Target longitudinal speed of sound among crystals of two elements

Goal: a longitudinal speed of sound of 5.83 km/s, within 0.10 km/s, among 11 crystals of two elements. One candidate per run, calculated with PBEsol in the unnamed code.

Each candidate is listed with its known mean atomic mass:

| candidate | structure | mean atomic mass (u) |
|---|---|---|
| GaN | wurtzite | 41.87 |
| Al5Fe3 | P4/mmm | 37.81 |
| Rh2W | Cmcm | 129.89 |
| In2Co | P4/mmm | 96.19 |
| RuO2 | Pa-3 | 44.36 |
| WO | Pm-3m | 99.92 |
| CoMo2 | I4/mcm | 83.61 |
| Ta2Ni | I4/mcm | 140.20 |
| Si7Sn5 | P3m1 | 65.85 |
| V8Pt | I4/mmm | 66.96 |
| Nb2Mo3 | I4/mmm | 94.73 |

Within crystals of two elements, candidates with a higher mean atomic mass have mostly shown a lower longitudinal speed of sound in earlier results, which directs the selection.

The first candidate is RuO2, with a longitudinal speed of sound of 8.19 km/s. Since the value is too high, the next candidate is WO, whose mean atomic mass is higher (99.92 u). Result: 5.82 km/s. This crystal is the one sought, and the search ends.